# The pressure needed for a given mean nearest-neighbour distance of MoP (WC type)

Calculations with PBEsol in VASP are used to find at which pressure the mean nearest-neighbour distance of MoP (WC type) equals 2.424 Å, within 0.001 Å. Calculations are available only at 0, 1.5, 3 and 4.5 GPa.

A first run at 0 GPa yields 2.439 Å. The value found up to this point is too high. Pressure usually brings the atoms closer together, so the search moves to 1.5 GPa, where the result is 2.434 Å. By a linear estimate from the last two runs, the target lies at about 4.5 GPa. The closest setting that can be used is 4.5 GPa, and it gives 2.425 Å. The result is within the tolerance, and with that the search is complete after three runs.

All the runs described above are collected in the following table, in the order they were carried out.

```
pressure (GPa)  mean nearest-neighbour distance (Å)
0                                             2.439
1.5                                           2.434
4.5                                           2.425
```